To find the biaxial strain in the (001) plane at which InAg (C2/m) has a density of 9.08 g/cm³ (within 0.02 g/cm³), I ran r2SCAN calculations in VASP. Runs are restricted to the following settings: -3.6, -2.4, -1.2 and 0 %.

Starting at 0 %, the result is 8.81 g/cm³.

So far the value is too low. The next setting follows from the fact that stretching a crystal usually lowers its density, which points to -2.4 %. Its result is 9.09 g/cm³.

That is within the tolerance, so the search stops here.

Between the calculated points, 9.08 g/cm³ would be hit at about -2.31 %.